To pin down the number of layers at which As (Cmce) had a minimum direct gap of 0.427 eV, within 0.040 eV, a series of r2SCAN+D3(BJ) runs was made in VASP 6.6.1. Only a fixed set of settings was available for the simulations: 1, 2, 3 and 5 layers.

The first run, at 1 layer, gave 1.060 eV.

Since the first run, at one end of the settings, had landed too high, the remaining candidates all lay on one side of it. The calculation at 3 layers followed and returned 0.412 eV. This result fell within the tolerance, so no further runs were needed. In all, the search took two runs.